The aim here is to find the strain along [0001] under uniaxial stress at which the transverse strain of Ta3WC4 (R-3m) comes to 0.58 %, within 0.06 %. Each step is a PBEsol calculation run in VASP 6.6.1. Calculations are available only at -2, -1, +1 and +2 %, so the answer has to be one of these settings.

At +2 %, the starting point, the result is -0.57 %. Because a crystal that is stretched in one direction usually shrinks across it and the current value is too low, the search moves to +1 %. The result there is -0.29 %.

A straight line through the last two runs reaches the target at about -2.1 %. The nearest available setting is -2 %, which gives 0.60 %. We have thus reached 0.58 % within the tolerance, and the search finishes here.